# Setting the transverse speed of sound of ScN (rock salt) through the pressure

This workflow searches for the pressure that brings the transverse speed of sound of ScN (rock salt) to 6.186 km/s (tolerance 0.008 km/s). Each run is a PET-OMAD-S calculation in UPET 0.3.1. Runs are possible at 0, 1.5, 3 and 6 GPa and at no other setting.

The first run, at 6 GPa, gives 6.273 km/s.
The first run used a setting at the end of the available range, and its result was too high. Only settings on one side therefore remain, and the next to try is 3 GPa, which gives 6.182 km/s.
As this falls within the tolerance, the search is complete after two runs.
Interpolated between runs, the exact value of 6.186 km/s corresponds to about 3.13 GPa.